For 9 crystals that contain indium, the elastic constant C33 is computed candidate by candidate with PET-OMAD-S+D3(BJ) in UPET until one reaches 93.4 GPa within 10.0 GPa.

Previously calculated mean nearest-neighbour distances for all candidates are as follows.

| candidate | structure | mean nearest-neighbour distance (Å) |
|---|---|---|
| In2AsP | P-4m2 | 2.55 |
| Y2Al2In3N7 | R3m | 2.24 |
| GaInAs2 | P-4m2 | 2.49 |
| GaInSb2 | P-4m2 | 2.67 |
| GaInP2 | P-4m2 | 2.39 |
| AlIn2AsP2 | P3m1 | 2.47 |
| Al4In3As4P3 | R3m | 2.46 |
| Ga4InSb5 | I-4m2 | 2.64 |
| Y2Al5InN8 | R-3m | 2.12 |

Among crystals that contain indium, previous calculations indicate that those with a larger mean nearest-neighbour distance mostly have a lower elastic constant C33, which is used to select the next candidate.

Initial candidate: Y2Al5InN8, with 518.3 GPa. The next candidate, In2AsP, has a larger mean nearest-neighbour distance of 2.55 Å, chosen because the last result was too high. Its result is 86.9 GPa. The crystal therefore matches the target of 93.4 GPa within tolerance, after two runs.